Which crystal has an electron affinity of 3.829 eV, within 0.030 eV? There are 8 sheets that contain tellurium to choose from. We calculate the electron affinity for one at a time, with PBEsol+D3 in SIESTA. The structures used here come from an earlier relaxation with PBE+D3(BJ).

From earlier calculations, each candidate has a known band gap. The table gives them.

```
candidate             form  band gap (eV)
BiSbTeSe2         2 layers          0.693
BiSbTe3       single layer          0.889
As2Te3            4 layers          0.443
BiSb5Te6Se3       2 layers          0.419
GaTe          single layer          1.597
BiSb3Te4Se2       2 layers          0.424
Bi2Sb2Te3Se3  single layer          0.745
BiSb3Te6          2 layers          0.448
```

Among sheets that contain tellurium, a larger band gap mostly goes with a smaller electron affinity. This is known from earlier results, and it guides our choice.

The first candidate is GaTe. Its electron affinity comes out as 3.701 eV. The value is below the target. The next candidate should have a smaller band gap. We take Bi2Sb2Te3Se3, whose band gap is 0.745 eV. The result is 4.582 eV. Too high. We move to a larger band gap and choose BiSbTe3 (0.889 eV). This gives 4.265 eV. The results so far and the search rule place the wanted band gap between 0.889 eV and 1.597 eV. None of the untried candidates has a band gap in that range. The closest result was that of GaTe, at 3.701 eV. The search ends here after three runs.